# Searching crystals of space group R-3m for a chosen maximum atomic spin moment

Using VASP 6.6.1 with PBEsol, the maximum atomic spin moment is calculated for one candidate at a time, to find which of 11 crystals of space group R-3m has a value of 0.807 μB, within 0.100 μB.

For each candidate, the mean nearest-neighbour distance has been calculated before, and the values are given in the table below.

| candidate | mean nearest-neighbour distance (Å) |
|---|---|
| VOF | 2.0602 |
| In2Fe3Mo3 | 2.5787 |
| NiAuO2 | 1.9704 |
| CrFeCo4Ge2 | 2.4286 |
| Li3PdRu3O8 | 2.0548 |
| Co4AgPd3 | 2.6232 |
| YCo3 | 2.5042 |
| Ca3Gd2Mg3 | 3.2466 |
| MnNiTe2 | 2.6720 |
| Li4TaRh3O8 | 2.0461 |
| Co3PtSnS2 | 2.2670 |

Previous results for crystals of space group R-3m indicate that the maximum atomic spin moment is mostly larger where the mean nearest-neighbour distance is larger. This relation guided the search.

Co4AgPd3 is calculated first, with a result of 1.823 μB.

The result lies above the target, so YCo3 is tried next, as its mean nearest-neighbour distance is smaller (2.5042 Å). It gives 1.394 μB.

A linear estimate points to a mean nearest-neighbour distance of about 2.3414 Å. Among the remaining crystals, Co3PtSnS2 is closest (2.2670 Å). For it, 0.781 μB is found.

This result is close enough to the target of 0.807 μB, so the search ends with this crystal after three runs.